**Finding the biaxial strain in the (001) plane that gives TaC (rock salt) a target density**

At which biaxial strain in the (001) plane does the density of TaC (rock salt) come to 14.347 g/cm³, within 0.020 g/cm³? To answer this, SevenNet-l3i5 calculations are run in SevenNet at several settings. No run can be made at settings other than -0.5, 0, +0.5 and +1 %.

A first run is made at 0 %. It gives 14.241 g/cm³. The current result is too low. Since stretching a crystal usually lowers its density, the next setting is chosen on the side that corrects this, which is -0.5 %. It gives 14.350 g/cm³. This result is within the tolerance, so the search ends here. An interpolation between the runs puts the point of exactly 14.347 g/cm³ at about -0.486 %.